I searched for the biaxial strain in the (0001) plane that gives Ru2B3 (P6_3/mmc) a strain normal to the plane of 0.43 %, accepting a deviation of 0.04 %. All runs used PBEsol with the unnamed code. No settings other than -1, -0.5, +0.5 and +1 % can be used for the runs.

At +1 %, the calculation gives -0.41 %. Because a crystal that is stretched in a plane usually gets thinner across it, and the current value is too low, the appropriate next step is +0.5 %. The run there gives -0.20 %.

A straight line through the last two runs reaches the target at about -1.00 %. The nearest available setting is -1 %, which gave 0.42 %. With the result inside the tolerance, the search stops at this point.